Which of 10 crystals of space group P6_3mc has a maximum zone-centre phonon frequency without LO shift of 335.9 cm⁻¹, within 10.0 cm⁻¹? Runs with MACE-MPA-0+D3(BJ) in MACE test one candidate at a time. The candidates and their bulk modulus, as known from earlier calculations, are as follows.

```json
[
  {"candidate": "YScCO", "bulk modulus (GPa)": 136.2},
  {"candidate": "NbAlC2", "bulk modulus (GPa)": 135.6},
  {"candidate": "MoSeS", "bulk modulus (GPa)": 71.3},
  {"candidate": "In3AsP2", "bulk modulus (GPa)": 64.8},
  {"candidate": "MgZnSe2", "bulk modulus (GPa)": 56.0},
  {"candidate": "YInCO", "bulk modulus (GPa)": 115.5},
  {"candidate": "YAlCO", "bulk modulus (GPa)": 156.3},
  {"candidate": "YGaCO", "bulk modulus (GPa)": 145.2},
  {"candidate": "In2TeSe", "bulk modulus (GPa)": 24.8},
  {"candidate": "ZnHgSe2", "bulk modulus (GPa)": 53.2}
]
```

Earlier results for crystals of space group P6_3mc show a trend. Those with a higher bulk modulus mostly have a higher maximum zone-centre phonon frequency without LO shift. This guides the choice of candidates.

The search starts with NbAlC2. Result: 523.1 cm⁻¹. Too high. So the next candidate has a lower bulk modulus. This is MoSeS, at 71.3 GPa. Result: 433.1 cm⁻¹. The result is too high. Next is a crystal with a lower bulk modulus: ZnHgSe2, with 53.2 GPa. It gives 222.1 cm⁻¹. A straight line through the last two results puts the target at a bulk modulus of about 63.0 GPa. Of the candidates left, In3AsP2 comes nearest with 64.8 GPa, and it gives 334.1 cm⁻¹. This is the crystal we were looking for. No further candidate is needed.